This entry searches 12 crystals that contain boron for one with a minimum direct gap of 3.61 eV, within 0.10 eV. Each candidate is calculated in turn with LDA in VASP 6.6.1.

Here are the candidates together with their volume per atom, as found in earlier calculations.

```
candidate         volume per atom (Å³)
BN (P-6m2)                       8.631
Al3BAs4 (R3m)                   20.239
GaBN2 (P-62m)                   10.864
AlBP2 (P3m1)                    15.546
KCu2BN2 (I4/mmm)                11.180
B3SbP2 (Imm2)                   13.181
AlBN2 (R-3m)                     6.656
Al2In3BN6 (Cm)                  11.745
BN (R3m)                         8.586
B6P (R-3m)                       8.516
AlBN2 (Cm)                       8.822
AlBN2 (P-4m2)                    7.915
```

As a guide, earlier results show that crystals that contain boron with a larger volume per atom mostly have a smaller minimum direct gap.

A first calculation for B6P yields a minimum direct gap of 2.47 eV. Too low. Moving to a smaller volume per atom, the next choice is AlBN2 (R-3m) (6.656 Å³), which yields 3.64 eV. So this is the crystal in question, and the search stops after two runs.